For FeCoNiPd (Pmmm), the question is which strain along [010] under uniaxial stress yields a density of 9.382 g/cm³, within 0.004 g/cm³. The answer is sought through EAM calculations performed with LAMMPS. The admissible settings are limited to -3, -1.5, 0, +1.5 and +3 %.

At +1.5 %, the initial calculation yields 9.414 g/cm³.
At this stage the result is too high. It is known that stretching a crystal usually lowers its density. The search therefore moves to +3 %, where the value is 9.384 g/cm³.
This lies within the tolerance, and the search ends here.